Question: which biaxial strain in the (001) plane gives Si2GeO6 (C222) an in-plane stress of 1.91 GPa, to within 0.20 GPa? Runs with UPET at the PET-MAD-S 1.6 level settle it. The possible settings are -1.6, -0.8, +0.8 and +1.6 %, and no others.

At -1.6 %, the starting value is -1.93 GPa. So far the result is too low, and more stretching needs more tensile stress. The search therefore moves to -0.8 %, with -0.98 GPa. A straight line through the last two runs reaches the target near +1.63 %. The nearest available setting, +1.6 %, gives 1.97 GPa. That matches 1.91 GPa within tolerance, so the search stops here, after three runs.